The task is to identify which of 14 crystals that contain calcium has an effective hole mass within 0.06 mₑ of 0.43 mₑ, calculating the effective hole mass with PBEsol in VASP for one candidate at a time. The table below lists the minimum direct gap of every candidate, taken from earlier calculations.

| candidate | minimum direct gap (eV) |
|---|---|
| Ca4SbPO (I4mm) | 1.22 |
| Ca2NbBiO6 (I4/m) | 1.99 |
| BaCaO2 (P-6m2) | 2.79 |
| Ca6SnO8 (Fm-3m) | 3.25 |
| Ca2Zn2SeS3 (P3m1) | 1.44 |
| Ca2PbO4 (Pbam) | 1.77 |
| Ca6As2Br3Cl3 (Pmmm) | 1.52 |
| CaPbSe2 (R-3m) | 1.27 |
| CaHfS3 (P3m1) | 1.44 |
| CaLi2GeO4 (I-42m) | 4.36 |
| BaCaTiO4 (I4mm) | 2.00 |
| Ca2Mg4Bi3Sb (P3m1) | 0.75 |
| CaZn3O4 (I-42m) | 1.45 |
| BaCaH4 (Pmn2_1) | 2.90 |

The search draws on a trend seen earlier for crystals that contain calcium: a larger minimum direct gap mostly comes with a larger effective hole mass.

The search begins with Ca2PbO4, which gives 1.76 mₑ. The result exceeds the target. Moving to a smaller minimum direct gap, we take Ca2Mg4Bi3Sb (0.75 eV), which gives 0.14 mₑ. Linear estimate from the last two results: a minimum direct gap of about 0.93 eV. Nearest remaining candidate: Ca4SbPO (1.22 eV). Result: 0.33 mₑ. A straight line through the last two results puts the target at a minimum direct gap of about 1.47 eV. Of the remaining crystals, CaZn3O4 comes nearest (1.45 eV) and gives 1.06 mₑ. The last two results, on a straight line, place the target near a minimum direct gap of 1.25 eV. We take CaPbSe2, the closest of the rest at 1.27 eV, and obtain 0.27 mₑ. Since the value is below the target, the next candidate has a larger minimum direct gap: Ca2Zn2SeS3 at 1.44 eV, giving 0.41 mₑ. This value matches the target of 0.43 mₑ within the tolerance, so the search ends with this crystal.